# Choosing a crystal with a set elastic constant C44 from a group of crystals of space group R3m that contain arsenic

Among 10 crystals of space group R3m that contain arsenic, the aim was to find one with an elastic constant C44 of 29.68 GPa, within 0.40 GPa. Each candidate was calculated separately with LDA in VASP.

Earlier calculations had given the volume per atom for each candidate, as shown in the following table.

```
candidate    volume per atom (Å³)
Al2Ga2InAs5                 23.30
Al5AsP4                     20.60
Al2SbAs                     25.55
Al3Ga2As5                   22.33
AlGaSbAs                    25.15
Al2In3AsP4                  23.34
AlBAsN                      12.16
AlGa4In3As8                 24.13
Al5SbAs3P                   23.17
MoAsBr                      19.27
```

Earlier results showed a trend for crystals of space group R3m that contain arsenic: those with a larger volume per atom mostly had a lower elastic constant C44. This guided which candidate was tried. The first candidate was Al2In3AsP4, with a calculated elastic constant C44 of 31.47 GPa. This was too high, so a crystal with a larger volume per atom was chosen next: AlGa4In3As8, whose volume per atom was 24.13 Å³. It gave 30.96 GPa. Since the result was above the target, I moved to a larger volume per atom and took AlGaSbAs (25.15 Å³). This gave 31.37 GPa. The result for AlGaSbAs did not follow the rule of thumb and moved away from the target. Other factors besides the volume per atom must have played a part, and the search went on. To bring the value down, a candidate with a larger volume per atom was needed. The choice was Al2SbAs, at 25.55 Å³, and its result was 29.92 GPa. This crystal was therefore the one sought, found after four runs.